The biaxial strain in the (0001) plane is sought at which ZnAl (R-3m) has a mean nearest-neighbour distance of 2.7616 Å (tolerance 0.0006 Å). Runs are done with PBE in VASP 6.6.1. Runs can only be made at the following settings: 0, +1, +2 and +3 %.

Run 1 at 0 %: 2.7744 Å.

With +1 %, the next run gives 2.7630 Å. This follows from the first run, which used the outermost setting and returned a value that was too high, so only one side of the range was left to search.

Correct direction, insufficient step. Continuing to +2 % gives 2.7600 Å.

Neither +1 % nor +2 % gives a result within tolerance, although the target of 2.7616 Å lies between them and no setting exists in between. The better of the two is +1 %, at 2.7630 Å. A linear estimate places the target at approximately +1.5 %.